Using PBEsol in VASP, we calculate the density of 13 crystals that contain germanium one at a time until one comes to 12.825 g/cm³, within 0.300 g/cm³.

The candidates and their known mean atomic masses are as follows.

| candidate | mean atomic mass (u) |
|---|---|
| Ge3SnSe8 (P-4) | 80.70 |
| SrPd2Ge2 (I4/mmm) | 89.14 |
| TaWGe (P4/nmm) | 145.81 |
| Pt4Si3Ge (Cm) | 117.15 |
| Cs2Ge2I3Br3 (Cm) | 103.15 |
| Ge2SnCO8 (Cmm2) | 33.66 |
| CoPdSiGe (Pm) | 66.52 |
| SiGe2Sn (Fmm2) | 73.01 |
| W2SiGeO8 (I-4) | 49.70 |
| ZrPt3Si3Ge (Pm) | 104.17 |
| PdPtSiGe (Cm) | 100.55 |
| Ni3RuSi3Ge (R3) | 54.25 |
| W2MoSi4Ge2 (Fmm2) | 80.14 |

We choose with a rule drawn from earlier results for crystals that contain germanium: a higher mean atomic mass mostly means a higher density. The search begins with SiGe2Sn, which gives 4.628 g/cm³. The result lies below the target. We therefore move to TaWGe, with a higher mean atomic mass of 145.81 u, and obtain 14.964 g/cm³. The result lies above the target. We therefore move to Pt4Si3Ge, with a lower mean atomic mass of 117.15 u, and obtain 12.779 g/cm³. That matches 12.825 g/cm³ within the tolerance, so this crystal is the one sought, found after three runs.